Here is the search for a longitudinal speed of sound of 3.266 km/s, within 0.200 km/s, among 8 crystals of space group I4/mmm. Each candidate was calculated in turn with PBEsol in Quantum ESPRESSO 7.5.

The table below collects the volume per atom of the candidates from earlier calculations.

```
candidate  volume per atom (Å³)
Hf2Au                      19.8
YCo2B2                     11.4
CaFe2As2                   15.8
K2MgI4                     40.6
Zr2HfCN2                   12.0
Ag3BrCl2                   21.1
NbAl3                      15.6
Sr2ZnN2                    18.5
```

The guide here was a trend from earlier results for crystals of space group I4/mmm, in which a larger volume per atom mostly comes with a lower longitudinal speed of sound. Starting with NbAl3, I got a longitudinal speed of sound of 7.813 km/s. Too high, so I picked Ag3BrCl2, whose volume per atom of 21.1 Å³ is larger. Its result was 3.287 km/s. That puts it within the tolerance, so I stopped the search with this crystal.